The minimum direct gap across crystals that contain lead and the crystal closest to a target

Which of these 9 crystals that contain lead has a minimum direct gap of 1.43 eV, within 0.03 eV? We calculate the minimum direct gap one candidate at a time with r2SCAN in VASP 6.6.1. Earlier calculations provide the mean nearest-neighbour distance for every candidate, listed in the following table.

```
candidate           mean nearest-neighbour distance (Å)
Mg3SnPb2Se6 (C2/m)                                 2.84
Zn2Pb6Se5S3 (Pm)                                   2.69
CsPbHCO3 (P-6m2)                                   1.87
Au2SiPbS4 (I222)                                   2.29
ZnPbS2 (P3m1)                                      2.46
Ge2PbTe3 (P-3m1)                                   3.05
TiPbBi2O6 (Pmm2)                                   2.07
Sr2HfPbO6 (Pmm2)                                   2.19
ZnSnPbSe3 (P3m1)                                   2.65
```

Earlier results for crystals that contain lead show that those with a larger mean nearest-neighbour distance mostly have a smaller minimum direct gap. We use this to choose the next candidate.

The first calculation, for Mg3SnPb2Se6, gives a minimum direct gap of 1.12 eV.

Too low. We move to a smaller mean nearest-neighbour distance and take ZnSnPbSe3, with 2.65 Å, which gives 1.43 eV.

So this crystal is the one we were looking for.